### A prescribed strain normal to the plane for Li4Mg (C2/m) and the biaxial strain in the (001) plane required to reach it

For Li4Mg (C2/m), the biaxial strain in the (001) plane is sought at which the strain normal to the plane amounts to 2.38 %, with a tolerance of 0.20 %. Calculations with PBEsol in VASP serve to find it. The settings open to calculation are restricted to -3, -1.5, +1.5 and +3 %.

A value of 1.02 % results from the first run, at -1.5 %. Because the current result is too low and a crystal that is stretched in a plane usually gets thinner across it, the search proceeds to -3 %. The value found there is 2.45 %. This is within the tolerance, and the search ends. By interpolation between the calculated points, exactly 2.38 % would be obtained at about -2.93 %.